Target: a density of 4.100 g/cm³ (tolerance 0.005 g/cm³) for Si2GeSn (P-4m2), adjusted through the biaxial strain in the (110) plane. Method: PBEsol, CP2K 2026.2. Calculations are available only at -1, -0.5, 0, +0.5 and +1 %.

The search starts at 0 %, with a result of 4.135 g/cm³. Because stretching a crystal usually lowers its density and the present value is too high, setting +1 % was taken next. It gave 4.086 g/cm³. The last two results, connected by a straight line, meet the target at about +0.71 %. At +0.5 %, the closest available setting, the result is 4.110 g/cm³. The results at the neighbouring settings +0.5 % and +1 % enclose the target of 4.100 g/cm³, and both miss it by more than the tolerance. The closest value, 4.110 g/cm³, belongs to +0.5 %. Linear interpolation places the target near +0.71 %.

Table of all runs, in order of execution:

```
strain (%)  density (g/cm³)
0                     4.135
1                     4.086
0.5                   4.110
```